The thickness of a film with (010) faces is varied until the mean nearest-neighbour distance of TiSiGe (C2/c) equals 2.5947 Å to within 0.0010 Å. Each run is a calculation with MACE-MPA-0 in MACE 0.3.16. Runs can be carried out at 4.2, 8.4, 12.5 and 16.7 Å only.

The first run, at 4.2 Å, gives 2.5762 Å.

At the extreme setting used first, the computed value is too low. The remaining settings lie on a single side, and 8.4 Å is taken next. It gives 2.5886 Å.

The direction of the last step was correct, though the target was not yet reached. A run at 12.5 Å, further along, yields 2.5945 Å.

This is sufficiently close to 2.5947 Å, and the search concludes at this point.

A complete record of the runs described above, in the order of execution, is given below.

| thickness (Å) | mean nearest-neighbour distance (Å) |
|---|---|
| 4.2 | 2.5762 |
| 8.4 | 2.5886 |
| 12.5 | 2.5945 |